Looking through crystals that contain mercury for a set value of mean nearest-neighbour distance

We have 13 crystals that contain mercury and want the one whose mean nearest-neighbour distance is 2.6338 Å, give or take 0.0300 Å. Using PBE in VASP, we compute the mean nearest-neighbour distance candidate by candidate.

The mean atomic mass is already known for every candidate, as listed below.

```
candidate            structure  mean atomic mass (u)
HgPd5                     P3m1                   122
Zn2Hg2PbO5                C2/m                    82
Cd2HgTe3                 I-4m2                   135
HgZnTe2                 P6_3mc                   130
TiCo2Hg                Heusler                    92
Cd2HgO3                     Cm                    79
CdHgPbSe3                  P-6                   126
CsHgF3        cubic perovskite                    78
AgAuHg6                   R-3m                   189
MgZn2Hg3S6                P3m1                    79
ZnGaHgSb2                 P2/m                   116
Cd2Hg2TeSe2S              Cmm2                   118
RbCd2Hg2As3              P-4m2                   117
```

Among crystals that contain mercury, a higher mean atomic mass mostly goes with a larger mean nearest-neighbour distance, according to earlier results. That helps us pick the next candidate.

First up is HgZnTe2, with a mean nearest-neighbour distance of 2.7308 Å. The value is too high. Going to a lower mean atomic mass, the next candidate is Cd2Hg2TeSe2S at 118 u, giving 2.6616 Å. This crystal meets the target, and we stop after two runs.